At which strain along [001] under uniaxial stress does the band gap of GeSnO4 (Cmmm) reach 0.48 eV, to within 0.01 eV? We answer this with PBE calculations in VASP 6.6.1. Runs are possible only at the following settings: 0, +1, +2 and +3 %.

The first run, at 0 %, gives 0.63 eV. Starting from an extreme setting gave a value that is too high. That leaves settings on one side only, and the next run, with +2 %, gives 0.48 eV. This result is close enough to 0.48 eV, so we stop here.